The target is an ionisation energy of 6.214 eV, with a tolerance of 0.070 eV, and the candidates are 14 films that contain sulfur. Their ionisation energy is calculated one by one with LDA in SIESTA 5.4.2. For each candidate, the band gap is already known from earlier calculations. These values are listed below.

| candidate | crystal structure | film | band gap (eV) |
|---|---|---|---|
| SrCu2S2(101) | I4/mmm | 10.7 Å | 0.74 |
| Pb2TeS(010) | – | 8 Å, S at the surface | 0.45 |
| CaMgS2(10-10) | R-3m | 6.7 Å | 1.75 |
| Pb2SeS(110) | P4/mmm | 6.0 Å | 1.39 |
| CdS(110) | zinc blende | 14.4 Å | 1.56 |
| SnS(010) | Pnma | 6.0 Å | 0.68 |
| CdHgS2(11-20) | R3m | 4.1 Å | 1.85 |
| GaInTeS(100) | Pmn2_1 | 8.2 Å | 0.49 |
| Hg3TeS2(110) | – | 7 Å, S at the surface | 0.49 |
| Zn2SeS(11-20) | P3m1 | 7.8 Å | 2.64 |
| PbS(001) | rock salt | 8.8 Å | 0.86 |
| Cd2SeS(100) | Pmn2_1 | 6.3 Å | 2.05 |
| NaAlSeS(11-20) | R3m | 9.0 Å | 1.81 |
| MgZn2S3(010) | Cc | 17.2 Å | 2.82 |

Earlier results for films that contain sulfur indicate that a larger band gap mostly goes together with a higher ionisation energy. The choice of candidates was based on this. As a starting point, GaInTeS(100) is calculated, giving an ionisation energy of 5.489 eV. As this is below the target, the next candidate is Pb2SeS(110), whose band gap of 1.39 eV is larger. Its calculation yields 4.533 eV. Against the rule of thumb, Pb2SeS(110) lies further from the target than the previous candidate. Evidently the band gap is not all that counts, and further candidates are considered. Since the result lies below the target, the next candidate should have a larger band gap. This is MgZn2S3(010), with 2.82 eV, and its calculation gives 6.211 eV. Since this lies within the tolerance, the crystal in question is the one sought, and the search stops after three runs.